**Maximum atomic spin moment of CaFe2S4 (I4_1/amd) as a function of pressure**

The pressure at which CaFe2S4 (I4_1/amd) attains a maximum atomic spin moment of 1.039 μB, within 0.020 μB, is sought through calculations with PBE in VASP. Values exist only at 0, 3, 6 and 9 GPa, with no intermediate settings.

The search starts at 0 GPa, with 1.300 μB. The next run uses 3 GPa and gives 1.198 μB. It lies on the only remaining side, because the first run, at an extreme setting, was too high. A linear estimate places the target at about 7.7 GPa. The run at the nearest setting, 9 GPa, yields 0.979 μB. A straight line through the last two runs reaches the target at about 7.4 GPa, and the nearest available setting, 6 GPa, gives 1.085 μB. No available setting reaches the target of 1.039 μB. The neighbouring settings 6 GPa and 9 GPa give results on either side of it, but neither lies within the tolerance. The closest is 6 GPa, with 1.085 μB, and a straight line between the two results reaches the target at about 7.3 GPa.